**Which of the crystals that contain aluminium has the wanted maximum zone-centre phonon frequency without LO shift: work so far**

Which of the 15 crystals that contain aluminium reaches a maximum zone-centre phonon frequency without LO shift of 716.9 cm⁻¹, within 20.0 cm⁻¹? We answer this by calculating candidates one at a time with SevenNet-l3i5 in SevenNet 0.13.0.

For each candidate, the volume per atom is known from previous calculations, as listed below.

| candidate | volume per atom (Å³) |
|---|---|
| YScAl2O6 (Imm2) | 10.1 |
| AlBiAsP (Pmm2) | 28.2 |
| SrZrAl2O6 (R32) | 10.5 |
| MgAlInO4 (R3m) | 11.5 |
| TiAl3 (I4/mmm) | 15.9 |
| TiNbAl2Co8 (P3m1) | 12.1 |
| ScAl5N6 (R3) | 11.2 |
| Al2BSb2As (P3m1) | 24.0 |
| AlInN2O8 (C2) | 12.1 |
| GaAlSb2 (P-4m2) | 29.9 |
| TiAl2PbO6 (I-42m) | 10.3 |
| LaLuAl2O6 (I-42m) | 10.6 |
| TiAl3N4 (P-43m) | 11.2 |
| AlBSbAs (R3m) | 21.2 |
| Y6Al2O (Fm-3m) | 24.3 |

We let earlier results guide the search. For crystals that contain aluminium, those with a larger volume per atom have mostly shown a lower maximum zone-centre phonon frequency without LO shift.

The first candidate is MgAlInO4, and its maximum zone-centre phonon frequency without LO shift comes out as 670.5 cm⁻¹. Since the value is too low, we picked YScAl2O6, which has a smaller volume per atom of 10.1 Å³. The result is 724.9 cm⁻¹. With this value inside the tolerance, the search is complete and this crystal is the answer.